From a set of 13 crystals of space group P4/mmm, a crystal with a Debye temperature of 663 K is sought, with a tolerance of 20 K. The Debye temperature is computed for one candidate at a time using MACE-MPA-0 in MACE 0.3.16.

The following table lists the candidates and their known mean atomic mass.

| candidate | mean atomic mass (u) |
|---|---|
| CaSnSO2 | 45 |
| BaZrAl2O6 | 38 |
| TiCo2PdSi8 | 41 |
| SrSnPb2 | 155 |
| HfNbV2N4 | 54 |
| ZrVC2 | 42 |
| PtRhW6 | 175 |
| Nb2CoIr | 109 |
| CoNi6Cu | 59 |
| TiTaSiC | 67 |
| NbCoRu2 | 88 |
| Hf5CrN6 | 86 |
| KYHf2O6 | 58 |

Among crystals of space group P4/mmm, a higher mean atomic mass has mostly been found together with a lower Debye temperature in earlier results, and the search is directed accordingly. Starting with CaSnSO2, the result obtained is 419 K. As the result is too low, a candidate with a lower mean atomic mass is taken next. For BaZrAl2O6 (38 u), the calculation gives 649 K. This is the crystal that was sought, and the search concludes here.